Adjusting the biaxial strain in the (0001) plane to reach a required mean nearest-neighbour distance of Mg2Zn3Hg3S8 (P3m1)

The question is at which biaxial strain in the (0001) plane the mean nearest-neighbour distance of Mg2Zn3Hg3S8 (P3m1) reaches 2.451 Å, within 0.001 Å. This is answered by calculations with MACE-MPA-0 in MACE 0.3.16. Apart from -2, -1, 0, +1 and +2 %, no settings are accessible to the runs.

Starting at 0 %, the result is 2.437 Å. The value so far is too low. Since stretching a crystal usually moves its atoms apart, the next run uses +1 %, which gives 2.443 Å. The linear estimate based on the last two points is about +2.3 %. Since +2 % is the nearest setting that can be used, it was run next and yields 2.450 Å. The target of 2.451 Å is thus met within tolerance, and the search stops here.